The question here concerns Ga2BP3 (Pm): what share of Ga replaced by Al brings its effective hole mass to 0.309 mₑ, give or take 0.005 mₑ? Calculations with PBE, carried out in VASP 6.6.1, provide the answer. The settings available for the runs are limited to 0, 25, 50, 75 and 100 %.

A first calculation at 50 % returns 0.278 mₑ. So far the value is below the target. To learn which way to go, we make a second run at 100 %, and it returns 0.336 mₑ. A straight line through the last two runs reaches the target at about 77 %. The nearest available setting is 75 %, and there the result is 0.307 mₑ. Since this is within the tolerance, no further runs are needed, and the search ends after three runs.